### Selecting a crystal from the films that contain silver by its ionisation energy

To find a crystal among 9 films that contain silver with an ionisation energy of 5.29 eV (within 0.06 eV), candidates were calculated one after another at the PBEsol level using VASP.

From earlier calculations, the mean nearest-neighbour distance is available for all candidates. These values are listed below.

```
candidate        crystal structure                     film  mean nearest-neighbour distance (Å)
AgI(110)                 rock salt                   10.6 Å                               2.9006
Li2AgF6(100)              P4_2/mnm                    9.5 Å                               1.8909
AlAgO2(010)                 Pna2_1                   10.3 Å                               1.8745
LiAgF2(11-20)             P6_3/mmc                    7.3 Å                               2.0218
Li3AgPCl(11-20)                R3m                   14.2 Å                               2.3966
Ag2O3(010)                    Fdd2                   12.8 Å                               1.9696
Ag3PS4(100)                 Pmn2_1                    3.8 Å                               2.1628
GaAgTeSe(11-20)               P3m1                    9.6 Å                               2.5199
Na4Ag2S3(111)                    –  11 Å, Ag at the surface                               2.7496
```

Since earlier results for films that contain silver show that a larger mean nearest-neighbour distance mostly goes with a lower ionisation energy, the candidates are chosen with this in mind.

1. For the first candidate, LiAgF2(11-20), the calculation gives 6.17 eV.
2. Being too high, this led us to a candidate with a larger mean nearest-neighbour distance, namely Li3AgPCl(11-20) (2.3966 Å), for which the calculation gives 4.36 eV.
3. On a linear estimate, the target should be met at a mean nearest-neighbour distance near 2.2040 Å. Ag3PS4(100), with a mean nearest-neighbour distance of 2.1628 Å, is the nearest of the remaining crystals and gives 5.30 eV.

As this value agrees with 5.29 eV within the tolerance, this is the crystal sought, and the search ends here.